## Finding the shear strain between [010] and [100] that gives BaTiO3 (Amm2) a chosen minimum direct gap

The aim was to find the shear strain between [010] and [100] that brings the minimum direct gap of BaTiO3 (Amm2) to 2.267 eV, within 0.010 eV. I calculated it with vdW-DF-C09 in SIESTA. I can only run the calculation at the following settings: 0, +1.5, +3 and +4.5 %.

At 0 %, the first run gives 2.295 eV. The first run was at an extreme setting and gave a value that was too high. Only settings on one side of it remain, so I continued with +1.5 %, which gives 2.293 eV. That was the right direction, but not far enough. The next run, at +3 %, gives 2.228 eV. The search ends here without a match. +1.5 % and +3 % are neighbours among the available settings, and 2.267 eV lies between their results. Neither result is within the tolerance. Of the two, +1.5 % comes closest with 2.293 eV. A linear interpolation places the target at about +2.1 %.